Adjusting pressure to reach a chosen band gap in MoSe2 (P6_3/mmc)

Task: set the pressure so that the band gap of MoSe2 (P6_3/mmc) is 0.57 eV, within 0.01 eV. Method: PBEsol. Program: Elk. The crystal structures were relaxed beforehand with PBE+D3(BJ), a different method. Only the settings 0, 1, 2 and 4 GPa can be computed.

First run at 4 GPa. Result: 0.48 eV. The value from the first run is too low. That run used an extreme setting, so only one direction is left. We take 2 GPa next. The result is 0.57 eV. This is within the tolerance. The search ends.